Task: among 14 films with (100) faces that contain sulfur, find one with a work function of 4.50 eV ± 0.06 eV. Each candidate is calculated separately with PBE in VASP.

Table: mean nearest-neighbour distance of each candidate, from earlier calculations.

```
candidate         crystal structure                    film  mean nearest-neighbour distance (Å)
RuGeS(100)                   Pmn2_1                   4.5 Å                               2.3403
TiTaS2(100)                    Imm2                   8.2 Å                               2.4541
Pb5SeS4(100)                   Immm                   6.4 Å                               2.9162
BaNiS2(100)                  P4/nmm                   6.6 Å                               2.4636
Nb3W3S2O10(100)                   –  11 Å, S at the surface                               2.0468
Ir3Te4S2(100)                     –  10 Å, S at the surface                               2.5170
Ir5S2O8(100)                      –  11 Å, S at the surface                               2.0133
CaMg2Sn2S5(100)              I4/mmm                   6.0 Å                               2.6435
MoSO(100)                      Cmmm                  10.4 Å                               2.0712
CoSbS(100)                   Pmn2_1                   7.3 Å                               2.2441
TaInS2O2(100)                  Cmmm                  10.1 Å                               2.1342
CeAsS(100)                   P4/nmm                   3.9 Å                               2.6554
Pd3Pt3Te2S4(100)                  –  9 Å, Te at the surface                               2.3661
CoAuAs2S2(100)                 P2_1                  11.8 Å                               2.3412
```

Among films with (100) faces that contain sulfur, a larger mean nearest-neighbour distance has mostly gone with a smaller work function in earlier results, and the search uses this.

We start with TiTaS2(100) and obtain 3.81 eV.

Since that is too low, CoSbS(100), with a smaller mean nearest-neighbour distance of 2.2441 Å, is next. Result: 4.79 eV.

A straight line through the last two results gives a target mean nearest-neighbour distance of about 2.3062 Å. RuGeS(100), at 2.3403 Å, is the closest one left and yields 4.48 eV.

This crystal matches the target value 4.50 eV, so the search stops after three runs.